The question to be answered is at which pressure the band gap of RbLiTa2O6 (Fm-3m) reaches 2.173 eV, within 0.005 eV. It is answered by calculations with PBEsol in VASP 6.6.1. Only a limited set of settings is available for the calculations, namely 0, 2.5, 5, 7.5 and 10 GPa.

The first run, at 0 GPa, gives 2.127 eV.

The value from the first run, made at a limiting setting, is too low. The search is thus confined to one side, and 5 GPa is tried next, giving 2.176 eV.

The target of 2.173 eV is thus met within the tolerance, and the search is complete after two runs.